We wish to identify which of 11 crystals of space group Pn-3m comes within 20 cm⁻¹ of a maximum zone-centre phonon frequency without LO shift of 451 cm⁻¹. Each candidate is calculated separately in UPET with PET-MAD-S 1.6.

We start from earlier calculations, which provide the volume per atom of each candidate. The following table summarizes them.

| candidate | volume per atom (Å³) |
|---|---|
| Li2O | 11.8 |
| Cu2S | 19.9 |
| Hg3As2 | 27.2 |
| Cu2O | 12.7 |
| Au2S | 24.8 |
| Cu2Se | 23.2 |
| Ag2S | 26.6 |
| Na2O | 20.5 |
| Hg3Bi2 | 34.4 |
| Ag2O | 18.0 |
| Hg3P2 | 24.7 |

Within crystals of space group Pn-3m, earlier results show that the maximum zone-centre phonon frequency without LO shift is mostly lower when the volume per atom is larger. This observation guides the choice that follows.

To begin with, we calculate Ag2O and find a maximum zone-centre phonon frequency without LO shift of 542 cm⁻¹. The result exceeds the target. Following the rule of thumb, we move to a larger volume per atom and calculate Na2O, whose volume per atom is 20.5 Å³. The result is 445 cm⁻¹. With this result we have found the crystal we were looking for, and no further candidates need to be examined.